At which strain along [010] under uniaxial stress does Nb3VCN3 (Pmm2) reach a volume per atom of 10.097 Å³, within 0.010 Å³? This is answered with PET-OMAD-S calculations in UPET. Only the settings -2, -1, 0, +1 and +2 % are available for calculation.

A first calculation at 0 % gives 10.209 Å³. The last result was too high. The relevant physical fact is that stretching a crystal usually gives it more volume. Accordingly, -2 % was chosen next. This run gave 10.092 Å³.

The deviation from 10.097 Å³ is within the tolerance. In total, the search took two runs. Interpolating between the runs, the exact target of 10.097 Å³ lies at about -1.91 %.